**Finding the biaxial strain in the (111) plane that gives SiPbO3 (cubic perovskite) a target in-plane stress**

We want to find the biaxial strain in the (111) plane at which SiPbO3 (cubic perovskite) has an in-plane stress of 3.65 GPa, to within 0.80 GPa, using PET-OMat-S in UPET 0.3.1. The calculations can only be carried out at -1.6, -0.8, +0.8 and +1.6 %, so the answer has to come from among these settings.

A first run at +1.6 % comes out at 7.50 GPa.

Our current value is too high. Physics points the way here: more stretching needs more tensile stress. Following that, we moved to +0.8 % and obtained 3.88 GPa. That is close enough to the target of 3.65 GPa, and no further runs are needed.